# Point defects in crystals that contain carbon screened by change in volume per atom

The aim was to find which of 9 point defects in crystals that contain carbon had a change in volume per atom of 0.423 %, within 0.040 %. The change in volume per atom was calculated with GFN1-xTB in tblite, one candidate at a time.

Values of the distance to the site's neighbours, taken from earlier calculations, were available for all candidates and are listed below.

| candidate | crystal structure | defect | mean distance to neighbours (Å) |
|---|---|---|---|
| TiSi4C5 | Cm | Al-doped, cell of 30 atoms | 2.066 |
| Si7SnC8 | R3m | 14.3% P | 1.866 |
| Ti2C | R-3m | F-doped, cell of 36 atoms | 2.205 |
| Ti6C5N | C2/m | O-doped, cell of 36 atoms | 2.182 |
| Ti5CN4 | R-3m | 6.67% Zr | 2.144 |
| V3CN2 | P-3m1 | O-doped, cell of 24 atoms | 2.066 |
| GeSiC2 | P-4m2 | Bi-doped, cell of 32 atoms | 2.307 |
| SiC | Imm2 | 6.25% N, −3% biaxial strain in the (110) plane | 1.878 |
| Ti2CN | Imm2 | 25% O | 2.212 |

Among point defects in crystals that contain carbon, a larger distance to the site's neighbours had mostly gone with a larger change in volume per atom in earlier results, and the candidates were chosen accordingly. The first candidate, Ti2CN with 25% O, gave a change in volume per atom of 0.566 %. This was too high, so a crystal with a smaller distance to the site's neighbours came next: F-doped Ti2C, with 2.205 Å. It gave 0.414 %. This crystal was the one sought, and no further candidates were examined.